# Adjustment of thickness of a film with (10-11) faces to reach the required ionisation energy of CaZn2Sb2 (P-3m1)

Calculations with PBE in GPAW were run to find the thickness of a film with (10-11) faces that brought the ionisation energy of CaZn2Sb2 (P-3m1) to 4.35 eV within 0.01 eV. Runs were possible only at 3.5, 6.9, 10.4 and 13.8 Å.

A first calculation at 13.8 Å returned 3.99 eV. The search started from an end setting, where the value was found to be too low. This left settings on one side only. 10.4 Å followed and yielded 4.09 eV.

Moving further in the same direction, a run at 3.5 Å yielded 4.35 eV. That value lay within the tolerance, and the search was closed.